Goal: find among 10 crystals that contain sulfur a crystal whose band gap is 0.69 eV, within 0.03 eV. Each candidate was calculated separately with RPBE+D3 in GPAW. Each candidate's volume per atom had been calculated earlier. These values are given below.

| candidate | structure | volume per atom (Å³) |
|---|---|---|
| Ga2SeS | P-3m1 | 24.0 |
| Cd4TeS3 | P-43m | 27.7 |
| Sb2Te2S | R3m | 29.9 |
| Cd2TeS | P-4m2 | 30.0 |
| CdS | zinc blende | 25.4 |
| Cd4Te3S | P-43m | 32.6 |
| In2SeS | P-3m1 | 28.7 |
| Ga4TeSe2S | P3m1 | 26.1 |
| Bi2Te2S | R3m | 32.0 |
| Zn2SeS | P-4m2 | 21.2 |

The choice followed earlier results for crystals that contain sulfur, in which a larger volume per atom was mostly accompanied by a smaller band gap.

1. A first calculation for Cd2TeS gave 0.64 eV.
2. Since the result was too low, we chose Sb2Te2S, with a smaller volume per atom (29.9 Å³). Its result was 0.58 eV.
3. The result of Sb2Te2S moved away from the target despite its volume per atom, so the rule of thumb did not hold here. We continued. Since the result was too low, we chose In2SeS, with a smaller volume per atom (28.7 Å³). Its result was 0.52 eV.
4. The result for In2SeS moved away from the target, against the rule of thumb, so the volume per atom was not all that counted. The search went on. Since the result was too low, we chose Ga4TeSe2S, with a smaller volume per atom (26.1 Å³). Its result was 0.68 eV.

The result was within the tolerance, and the search ended with this crystal.